The search covers 13 crystals that contain ruthenium, looking for a Young's modulus of 263.2 GPa within 10.0 GPa. I calculated the Young's modulus for one candidate at a time, with r2SCAN in the unnamed plane-wave code. Here is the volume per atom of each candidate, taken from earlier calculations:

```
candidate              volume per atom (Å³)
AlCu2Ru (P-3m1)                        12.9
NiRu3 (P-6m2)                          12.9
RuW2MoC4 (Pmm2)                        10.2
Al2NiRu (Heusler)                      12.5
Ir3RuO8 (Immm)                         10.6
InRuSn4 (I4/mcm)                       23.2
NbRuSi (half-Heusler)                  17.0
Al3CoNiRu (P4mm)                       12.2
Ru2SiGe (P2_1)                         13.7
ThRu2Ge2 (I4/mmm)                      18.2
Al6Ru (R-3)                            14.8
Sr2FeRuO6 (Fm-3m)                      12.1
Al4CoRu3 (Im-3m)                       12.8
```

The choice is guided by earlier results for crystals that contain ruthenium: in those, a larger volume per atom mostly came with a lower Young's modulus. For the first run I took ThRu2Ge2, and the result is 201.1 GPa. The result is below the target. I therefore moved to a crystal with a smaller volume per atom, namely NbRuSi (17.0 Å³), which gives 152.8 GPa. The result for NbRuSi moved away from the target, against the rule of thumb, so the volume per atom is not all that counts. The search goes on. Since the value falls short, the next candidate is Ru2SiGe, whose volume per atom of 13.7 Å³ is smaller. The result is 258.8 GPa. That is close enough to 263.2 GPa, so the search stops with this crystal.